Take YSc4N5 (C2/m). We change its biaxial strain in the (001) plane until the strain normal to the plane is 0.584 %, within 0.100 %. The calculations are PET-OMat-S, done in UPET 0.3.1. There are runs at -2, -1, +1 and +2 %. Those are the only settings we can use.

The search begins at -2 %, which gives 1.108 %. Right now we are too high. From physics, a crystal that is stretched in a plane usually gets thinner across it. So the next run should use -1 %. That run gives 0.540 %.

This is close enough. The run at -1 % gives 0.540 %. The search needed two runs. Exactly 0.584 % would lie near -1.08 %. That follows from interpolating between the runs.